A formation energy of −0.69 eV/atom, to within 0.05 eV/atom, is wanted from among 11 crystals of space group P-4m2 that contain sulfur. The formation energy is worked out in Quantum ESPRESSO 7.5 with PBEsol, one crystal at a time. From earlier calculations, the candidates have the following values of volume per atom.

| candidate | volume per atom (Å³) |
|---|---|
| Cd4Se3S | 27.3 |
| Y2Fe2S3O3 | 14.9 |
| ZnHgS2 | 22.1 |
| CdZnS2 | 21.8 |
| Y2Mn2S3O3 | 15.6 |
| CuInS2 | 20.7 |
| Al2CS | 15.2 |
| HfTiS4 | 18.6 |
| ZnCd2HgS4 | 23.4 |
| HgPbS2 | 29.8 |
| CdHgS2 | 25.1 |

Among crystals of space group P-4m2 that contain sulfur, a larger volume per atom has mostly gone with a higher formation energy in earlier results. The search uses this as a guide, within crystals of space group P-4m2 that contain sulfur. Y2Mn2S3O3 is calculated first and gives −1.76 eV/atom. Too low. The next candidate should have a larger volume per atom, so CdHgS2 (25.1 Å³) is tried. It gives −0.40 eV/atom. On a linear estimate the target needs a volume per atom of about 23.1 Å³. Among the remaining candidates, ZnCd2HgS4 is closest at 23.4 Å³. Its result is −0.55 eV/atom. A straight line through the two latest results meets the target at a volume per atom of about 21.8 Å³. CdZnS2 (21.8 Å³) is the nearest still untried, and it gives −0.71 eV/atom. Having found the crystal that meets the target, the search stops after four runs.